**Finding the biaxial strain in the (0001) plane that sets the mean nearest-neighbour distance of CoSn (P6/mmm)**

For CoSn (P6/mmm), we search for the biaxial strain in the (0001) plane that gives a mean nearest-neighbour distance of 2.5656 Å within 0.0009 Å. The runs use LDA in SIESTA. Calculations are available only at 0, +1.2, +2.4 and +3.6 %.

We start at +3.6 %. This gives 2.5847 Å. Because stretching a crystal usually moves its atoms apart, a result that is too high points to +1.2 %. That setting gives 2.5717 Å. A straight line through the last two points meets the target near +0.1 %. We take 0 %, the nearest setting, which gives 2.5658 Å. The result lies within the tolerance. The search ends after three runs.